This search goes through 9 crystals of space group C2/m one at a time, calculating the longitudinal speed of sound with MEAM in LAMMPS, until one reaches 6.0 km/s within 0.1 km/s. The mean atomic mass is already known for each candidate:

| candidate | mean atomic mass (u) |
|---|---|
| CoCu4 | 62.6 |
| Co7Cu | 59.5 |
| Fe5Co2 | 56.7 |
| MnCo3 | 57.9 |
| MnFeNi2 | 57.0 |
| CoNi5 | 58.7 |
| Cu5Pt | 85.5 |
| Cu2Pd5 | 94.2 |
| MnFe2Co | 56.4 |

The choice is guided by earlier results for crystals of space group C2/m: in these, a higher mean atomic mass usually comes with a lower longitudinal speed of sound.

We began with Co7Cu, which gives 5.8 km/s.

Too low. A lower mean atomic mass should help, so Fe5Co2 (56.7 u) comes next, giving 6.1 km/s.

This crystal matches the target of 6.0 km/s, and the search stops.